Minimum direct gap across crystals that contain molybdenum: a targeted search

Target: a minimum direct gap of 1.261 eV ± 0.020 eV. Candidates: 11 crystals that contain molybdenum. Method: LDA, Elk 10.4.9, one candidate per run. No relaxation was performed at this stage. The structures had already been relaxed with r2SCAN+D3(BJ).

The candidates with their known mean atomic mass are as follows.

| candidate | structure | mean atomic mass (u) |
|---|---|---|
| Mo2Se3S | P3m1 | 76.8 |
| WMoTe2S2 | Cm | 99.9 |
| MoSeS | R3m | 69.0 |
| MoTeSe | P-3m1 | 100.8 |
| MoTeSe | P6_3mc | 100.8 |
| Mo2TeS3 | P3m1 | 69.3 |
| MoSe2 | P6_3/mmc | 84.6 |
| WMoSe2S2 | P3m1 | 83.6 |
| WMoSe3S | P2_1/m | 91.5 |
| MoS2 | P6_3/mmc | 53.4 |
| WMoS4 | P-6m2 | 68.0 |

Within crystals that contain molybdenum, the mean atomic mass and the minimum direct gap have so far tended to move in opposite directions, those with a higher mean atomic mass mostly having a smaller minimum direct gap. This informs the selection. First to be calculated is WMoSe2S2, with 1.396 eV. Above target. Next: WMoSe3S, higher mean atomic mass (91.5 u). Result: 1.257 eV. This crystal meets the target of 1.261 eV, which concludes the search after two runs.